Determination of the share of S replaced by Se at which ZnHgSnS4 (I-4) attains a specified lattice parameter a

The task is to find the share of S replaced by Se at which ZnHgSnS4 (I-4) has a lattice parameter a of 5.713 Å, to within 0.009 Å. The answer is sought through PET-OMAD-S calculations in UPET. The available runs are limited to the settings 0, 25, 50, 75 and 100 %.

The search begins at 0 %, which gives 5.590 Å. The search began at the end of the range. That first value was too low. So the remaining settings all lie on one side. Next comes 25 %, which gives 5.644 Å. The straight line through the two most recent results meets the target at about 57 %. The nearest possible setting is 50 %, and it gives 5.696 Å. Since the last step helped but fell short, the setting is taken further, to 75 %, where the result is 5.741 Å. Between the adjacent settings 50 % and 75 % the result passes through the target of 5.713 Å, but neither value is within the tolerance. The best available is 50 %, at 5.696 Å. By linear interpolation the target would be reached at about 59 %.